# Pressure as a control parameter for the density of AlB7N8 (Imm2)

For AlB7N8 (Imm2), the pressure is sought at which the density comes to 2.535 g/cm³, with a tolerance of 0.010 g/cm³. The runs are PBE+D3(BJ) calculations performed in VASP. Only the settings 0, 1.5, 3 and 6 GPa are accessible to the calculations.

The first run, at 0 GPa, gives 2.353 g/cm³. The current value is too low. It is known that pressure raises the density. The search therefore moves to 1.5 GPa, which yields 2.453 g/cm³.

A linear estimate from the last two runs gives about 2.7 GPa. Since 3 GPa is the nearest available setting, it is used next, yielding 2.529 g/cm³. The result is within the tolerance, so the search is complete after three runs.